## Determination of the volume per atom at which GaP (zinc blende) attains a specified pressure

At which volume per atom does the pressure of GaP (zinc blende) come to 3 GPa, to within 1 GPa? This is answered here by PBE+D4 calculations using VASP. Runs are limited to the following settings: 19.43, 20.055, 20.25 and 20.867 Å³.

At 20.867 Å³, a value of -3 GPa is obtained. So far the value is too low. It is known that a smaller volume means a higher pressure, and the search is therefore moved to 20.055 Å³, where 0 GPa results. From a straight line through the two latest points, the target is expected at about 19.24 Å³. A run at 19.43 Å³, the nearest possible setting, gives 3 GPa. With this result inside the tolerance, the search is complete after three runs.